# Finding a crystal with a given effective electron mass among crystals that contain gallium

Which of 11 crystals that contain gallium has an effective electron mass of 0.35 mₑ, within 0.02 mₑ? To answer this, the effective electron mass of one candidate after another is calculated with LDA in CP2K 2026.2.

Earlier calculations provide the minimum direct gap for every candidate. These values are collected in the following table.

| candidate | structure | minimum direct gap (eV) |
|---|---|---|
| ScAlGaInN4 | Cm | 1.975 |
| GaInS2 | P-6m2 | 0.937 |
| GaIn2BN4 | Pm | 0.810 |
| AlGa4P5 | R3m | 1.702 |
| ZnGa2Te4 | I-4 | 1.134 |
| Ga2PBr | R3m | 1.381 |
| GaIn2P3 | Imm2 | 0.749 |
| AlGa3SbP3 | Pmm2 | 0.749 |
| Sc2Al2GaP5 | Imm2 | 1.043 |
| GaIn2P3 | Cm | 0.633 |
| Al5Ga3As8 | P3m1 | 0.877 |

In earlier results for crystals that contain gallium, candidates with a larger minimum direct gap have mostly had a larger effective electron mass. This is used here to narrow the choice.

1. The first candidate is ScAlGaInN4, and its effective electron mass comes out as 0.51 mₑ.
2. The value is above the target. The next candidate therefore has a smaller minimum direct gap: Ga2PBr, at 1.381 eV, gives 0.36 mₑ.

Its result matches the target of 0.35 mₑ within the tolerance, so the search stops after two runs with this crystal.